Which of 11 crystals of space group I4/mmm that contain germanium has a maximum lasting d-shell moment of 2.359 μB, within 0.030 μB? The maximum lasting d-shell moment is calculated for one candidate at a time with PBEsol+DMFT in w2dynamics. The calculations use structures relaxed earlier with r2SCAN. The calculations assume a paramagnet at 600 K.

The table lists the maximum instantaneous d-shell moment of each candidate as obtained in earlier calculations.

```
candidate    max. instantaneous moment of a d shell (μB)
VCo2Ge2                                              2.9
TiTaGe                                               1.6
VGe2                                                 1.9
CaNi2Ge2                                             1.0
TaVGe                                                2.1
SrNi2Ge2                                             1.0
MoGe2                                                1.7
NbGe2                                                1.7
CoGe2                                                1.4
Sc2Ga4FeGe2                                          1.7
TaNbGe                                               1.7
```

The choice is guided by earlier results for crystals of space group I4/mmm that contain germanium, in which the maximum lasting d-shell moment is mostly larger where the maximum instantaneous d-shell moment is larger.

Starting with TaVGe, the result is 0.914 μB.

Since the value is too low, VCo2Ge2 follows, with its larger maximum instantaneous d-shell moment of 2.9 μB. The result is 2.375 μB.

The search ends here, as this crystal fulfils the requirement.